Suppose we need a crystal with a band gap of 2.3 eV, within 0.1 eV, and we have 13 crystals that contain sulfur to choose from. The band gap is calculated with revPBE in ABINIT, one candidate at a time. The structures used here were not relaxed with the same method but had been relaxed beforehand with PBEsol. Before calculating anything, we collect the known mean atomic mass of every candidate in a table.

| candidate | mean atomic mass (u) |
|---|---|
| MgHg4S5 (I-4m2) | 98.7 |
| Sr2CaReS6 (I4/m) | 59.4 |
| BaSrCaReS6 (I-4) | 64.4 |
| Cd3HgSe3S (R3m) | 100.8 |
| Cd3HgTe2SeS (Cm) | 113.0 |
| Mg4CdS5 (I-4m2) | 37.0 |
| MgAl4CdS8 (F-43m) | 35.8 |
| MgAl2S4 (spinel) | 29.5 |
| Al3InS6 (R3) | 38.8 |
| AlIn3S6 (R3) | 56.4 |
| Ba2CaReS6 (I4/m) | 69.3 |
| Cd3HgTeSe2S (Cm) | 106.9 |
| LiAlS2 (P3m1) | 24.5 |

Earlier results for crystals that contain sulfur show that those with a higher mean atomic mass mostly have a smaller band gap, and we can use this to guide our choice.

Our first choice is Cd3HgSe3S. Its band gap turns out to be 0.4 eV. That falls short of the target, so we move to a lower mean atomic mass and calculate Al3InS6 (38.8 u). The result is 2.3 eV. With this result we have found the crystal we were after, and no further calculations are needed. In total, the search for 2.3 eV took two runs.